The question was which of 13 crystals of space group Pm that contain nitrogen had an effective electron mass of 0.877 mₑ, within 0.030 mₑ. It was answered by PBEsol calculations in GPAW 26.7.0, one candidate after another.

Before the search, the minimum direct gap of each candidate was already known from earlier calculations:

```json
[
  {"candidate": "ZrSi5N8", "minimum direct gap (eV)": 2.692},
  {"candidate": "SiGe4SnN8", "minimum direct gap (eV)": 1.884},
  {"candidate": "Si3Sn3N8", "minimum direct gap (eV)": 1.469},
  {"candidate": "La2Lu2N3F3", "minimum direct gap (eV)": 1.965},
  {"candidate": "Si3Ge2SnN8", "minimum direct gap (eV)": 2.596},
  {"candidate": "NbZn2BiN4", "minimum direct gap (eV)": 1.079},
  {"candidate": "Si5SnN8", "minimum direct gap (eV)": 3.118},
  {"candidate": "La8Se3S3N4", "minimum direct gap (eV)": 1.474},
  {"candidate": "BaSnC2S2N2Cl2", "minimum direct gap (eV)": 2.709},
  {"candidate": "BaCdC2S2N2Cl2", "minimum direct gap (eV)": 2.513},
  {"candidate": "Na2PNO6", "minimum direct gap (eV)": 3.082},
  {"candidate": "HfGe5N8", "minimum direct gap (eV)": 1.604},
  {"candidate": "Zn3In2Si3N8", "minimum direct gap (eV)": 0.674}
]
```

The choice of the next candidate was guided by earlier results for crystals of space group Pm that contain nitrogen: in these, a larger minimum direct gap was mostly found together with a larger effective electron mass.

First, BaCdC2S2N2Cl2 was calculated, giving 0.713 mₑ. Being too low, this pointed to a crystal with a larger minimum direct gap. The choice was Na2PNO6, with 3.082 eV, and it gave 1.012 mₑ. A linear estimate from the last two results placed the target near a minimum direct gap of 2.825 eV. The closest remaining candidate was BaSnC2S2N2Cl2, at 2.709 eV, which gave 0.863 mₑ. The value was within the tolerance, so this crystal was taken as the result of the search.